At which share of Sn replaced by Ti does the band gap of SnO2 (Pa-3) reach 1.907 eV, within 0.030 eV? I answer this question with PBEsol calculations in GPAW 26.7.0. The settings at which I am able to carry out runs are 25, 50, 75 and 100 %.

At 100 % the calculation gives 1.448 eV. At the extreme setting I started from, the result was too low. With just one direction left open, 50 % is next, and it gives 1.922 eV. That is close enough to the target of 1.907 eV, and I stop after two runs.